Which of 12 crystals that contain selenium comes to a minimum direct gap of 1.97 eV, give or take 0.06 eV? To find out, HSE06+D3 calculations in VASP are run for one candidate at a time.

Already known for all of them, the mean atomic mass is shown in the following table.

```json
[
  {"candidate": "Ga2TeSe", "structure": "P3m1", "mean atomic mass (u)": 86.50},
  {"candidate": "Zn2Al2Se5", "structure": "P-3m1", "mean atomic mass (u)": 64.40},
  {"candidate": "SiSe2", "structure": "CdI2 type", "mean atomic mass (u)": 62.01},
  {"candidate": "In2TeSe", "structure": "P3m1", "mean atomic mass (u)": 109.05},
  {"candidate": "GaSe", "structure": "P6_3/mmc", "mean atomic mass (u)": 74.35},
  {"candidate": "Ca2Al2Se5", "structure": "P-3m1", "mean atomic mass (u)": 58.78},
  {"candidate": "Sb2Te2Se", "structure": "C2/m", "mean atomic mass (u)": 115.54},
  {"candidate": "AlIn2Se3", "structure": "P1", "mean atomic mass (u)": 82.26},
  {"candidate": "MgPSe3", "structure": "R-3", "mean atomic mass (u)": 58.44},
  {"candidate": "As2Te2Se", "structure": "R-3m", "mean atomic mass (u)": 96.80},
  {"candidate": "Al2Se5", "structure": "C2/m", "mean atomic mass (u)": 64.12},
  {"candidate": "Zr3SeS5", "structure": "R3", "mean atomic mass (u)": 56.99}
]
```

Within crystals that contain selenium, previous results suggest that a higher mean atomic mass usually comes with a smaller minimum direct gap, so the mean atomic mass serves as a guide.

The search opens with As2Te2Se, for which the result is 0.86 eV. That is too low, so a crystal with a lower mean atomic mass is chosen next: Al2Se5, whose mean atomic mass is 64.12 u. It gives 2.41 eV. A straight line through the last two results puts the target at a mean atomic mass of about 73.40 u. Of the candidates left, GaSe comes nearest, at 74.35 u, and gives 1.95 eV. This result lies within the tolerance, and the crystal is the one sought.